### Setting the density of Si2GeC3 (P6_3mc) by variation of biaxial strain in the (11-20) plane

Calculations (GFN1-xTB, tblite 0.8.0) are used to find at which biaxial strain in the (11-20) plane the density of Si2GeC3 (P6_3mc) equals 3.98 g/cm³, to within 0.01 g/cm³. No settings other than -2.4, -1.6, -0.8 and 0 % can be run.

At -2.4 %, 4.07 g/cm³ is obtained. The value so far is too high. Since stretching a crystal usually lowers its density, the next setting was taken on the side this indicates: -0.8 %, which gave 3.98 g/cm³. This is within the tolerance, and the search ends.